### Reaching a wanted density in AlIr (CsCl type): a scan of the pressure

At which pressure does the density of AlIr (CsCl type) come to 13.79 g/cm³, within 0.02 g/cm³? This is answered with calculations using r2SCAN in the unnamed plane-wave code. At settings other than 0, 2, 4, 6 and 8 GPa, no runs could be done.

A first run at 0 GPa results in 13.58 g/cm³. Up to this point the value was too low. It is known that pressure raises the density, so the search moved to 4 GPa and obtained 13.79 g/cm³. This is within the tolerance, so the search ended after two runs.